This part of the data set looks for a crystal among 16 crystals that contain sulfur whose elastic constant C11 is 46 GPa, to within 5 GPa. Candidates are calculated one after the other with SevenNet-0 in SevenNet 0.13.0.

Earlier calculations give the formation energy of each candidate, and these values are listed in the following table.

\begin{tabular}{lrr}
\hline
candidate & structure & formation energy (eV/atom) \\
\hline
NiCu2PbS4 & I-4 & -0.247 \\
Mg5HgSe2S4 & P3m1 & -1.140 \\
MgZn2Cd3Se2S4 & P3m1 & -0.767 \\
Zn2SeS & R-3m & -0.452 \\
CaYSbS & P4/mmm & -1.509 \\
CaSnSO2 & P4/mmm & -1.557 \\
NaInS & P4/mmm & -0.506 \\
In2TeS & R-3m & -0.344 \\
La2CuS4 & I4/mmm & -1.569 \\
MgZnCd2S4 & R3m & -0.858 \\
LuAsS4 & I4\_1/amd & -0.747 \\
K5AuCS & R3m & -0.089 \\
Na2Li2SeS & R3m & -1.117 \\
ZrHfSnS6 & P3m1 & -1.001 \\
AuBS2 & P3m1 & 0.083 \\
Rb2PbSeSO6 & R-3m & -1.447 \\
\hline
\end{tabular}

Earlier results for crystals that contain sulfur show that those with a higher formation energy mostly have a lower elastic constant C11, and this guided the choice of candidates.

For CaYSbS, the first crystal tried, the result is 83 GPa. The result is too high. A crystal with a higher formation energy is chosen next, namely Mg5HgSe2S4, with -1.140 eV/atom, and the calculation gives 72 GPa. According to a linear estimate based on the last two results, a formation energy of about -0.268 eV/atom should meet the target. Of the remaining candidates, NiCu2PbS4 lies closest at -0.247 eV/atom, and the calculation returns 76 GPa. With NiCu2PbS4, the result moved the wrong way despite the rule of thumb, so other factors besides the formation energy play a part. The search is continued. To bring the value down, the search turns to AuBS2, which has a higher formation energy of 0.083 eV/atom. Its result is 48 GPa. That result matches the target of 46 GPa, so this crystal is the one that was sought.